The aim is to find the biaxial strain in the (0001) plane at which LiBSe2 (P3m1) has a minimum direct gap of 0.77 eV, to within 0.02 eV. The runs use TASK in GPAW. Before these calculations, the structures were relaxed with LDA. We can only run the calculations at -1.5, 0, +1.5 and +3 %.

First setting: 0 %. Result: 0.92 eV.

Too high so far. To learn which way to move, we add a run at +3 %, which gives 0.64 eV.

Following a straight line through the two latest results, the target should lie near +1.6 %. The run at +1.5 %, the nearest setting, gives 0.77 eV.

That is within the tolerance, and the search ends after three runs.